The question addressed was at which strain along [110] under uniaxial stress the transverse strain of Hf4SiGeSn2O16 (P-4m2) attains 0.36 %, within 0.06 %. It was answered by PBEsol calculations performed with GPAW 26.7.0. Only the settings -1.6, -0.8, +0.8 and +1.6 % can be used for the runs.

The first run, at +1.6 %, gave −0.65 %.
So far the result is too low. It is known that a crystal that is stretched in one direction usually shrinks across it. Accordingly, −0.8 % is chosen as the next setting, and 0.32 % is obtained.
This lies within the tolerance, and the search is ended.